**Searching crystals of space group I-4m2 for a given minimum direct gap**

We want to find, among 10 crystals of space group I-4m2, a crystal with a minimum direct gap of 0.4 eV, allowing 0.1 eV either way. The minimum direct gap is calculated one candidate after another with PBE in Quantum ESPRESSO.

From earlier calculations we have the formation energy for each candidate. These values are shown below.

| candidate | formation energy (eV/atom) |
|---|---|
| AlGa4N5 | -0.63 |
| SiGe4 | 0.01 |
| Ga3In2P5 | -0.33 |
| AlGa4As5 | -0.37 |
| AlIn2P3 | -0.36 |
| Zn4BeTe5 | -0.42 |
| MgCd2Te3 | -0.59 |
| AlGa4P5 | -0.47 |
| Ga2TlP3 | -0.18 |
| LaNbSi2O8 | -2.75 |

For crystals of space group I-4m2, earlier results indicate that formation energy and minimum direct gap mostly run against each other. A higher formation energy tends to mean a smaller value of minimum direct gap, and we let this steer the search.

Beginning with AlIn2P3, we find 1.1 eV. This is too high, so we turn to a crystal with a higher formation energy: Ga2TlP3, whose formation energy is -0.18 eV/atom. It gives 0.3 eV. The result meets the condition, so this is the crystal sought, found after two runs.